Find, among 10 sheets that contain chlorine, one with an electron affinity of 5.595 eV within 0.100 eV. Each candidate is calculated in turn with PBEsol in the unnamed code. From earlier calculations, the candidates have the following values of band gap.

\begin{tabular}{lr}
\hline
candidate & band gap (eV) \\
\hline
MgCdCl4 & 4.247 \\
PdPtBrCl3 & 1.273 \\
ZnCl2 & 4.631 \\
AlClO & 5.891 \\
RbNbCl6 & 2.159 \\
NiHgCl4 & 1.192 \\
Mg2Zn2Br7Cl & 3.662 \\
CrClO & 0.639 \\
MnNiCl4 & 0.344 \\
PbCl2 & 2.944 \\
\hline
\end{tabular}

Guide: in earlier results for sheets that contain chlorine, the electron affinity is mostly smaller where the band gap is larger.

Calculating AlClO first yields an electron affinity of 1.955 eV. This is too low, so a crystal with a smaller band gap comes next: CrClO, with a band gap of 0.639 eV. It gives 4.883 eV. Too low, so the next pick has a smaller band gap: MnNiCl4, 0.344 eV, giving 5.601 eV. This is the crystal sought, found after three runs.